### Screening crystals of space group P6_3/mmc for a wanted minimum direct gap

Out of 14 crystals of space group P6_3/mmc, which one has a minimum direct gap of 0.868 eV, to within 0.100 eV? I calculated the candidates one by one with r2SCAN in VASP. The atomic positions and cell shapes were taken from a prior PBEsol relaxation. The mean atomic mass is already known for every candidate, as listed below.

```json
[
  {"candidate": "LiInO2", "mean atomic mass (u)": 38},
  {"candidate": "GaInO3", "mean atomic mass (u)": 47},
  {"candidate": "KZnAs", "mean atomic mass (u)": 60},
  {"candidate": "MgMoN2", "mean atomic mass (u)": 37},
  {"candidate": "ScZn2InO5", "mean atomic mass (u)": 41},
  {"candidate": "AlInSe3", "mean atomic mass (u)": 76},
  {"candidate": "Ge", "mean atomic mass (u)": 73},
  {"candidate": "ScGaO3", "mean atomic mass (u)": 33},
  {"candidate": "Zn2GaInO5", "mean atomic mass (u)": 44},
  {"candidate": "LiNbO2", "mean atomic mass (u)": 33},
  {"candidate": "Zn2Al2O5", "mean atomic mass (u)": 29},
  {"candidate": "MgI2", "mean atomic mass (u)": 93},
  {"candidate": "MgO", "mean atomic mass (u)": 20},
  {"candidate": "AlInS3", "mean atomic mass (u)": 48}
]
```

For crystals of space group P6_3/mmc, earlier results show that those with a higher mean atomic mass mostly have a smaller minimum direct gap. That helps decide which candidate to try next.

For the first calculation I took AlInSe3. The result is 0.385 eV. That falls short, so the next candidate is KZnAs, with a lower mean atomic mass of 60 u. Its result is 0.889 eV. So this is the one, and the search ends after two runs.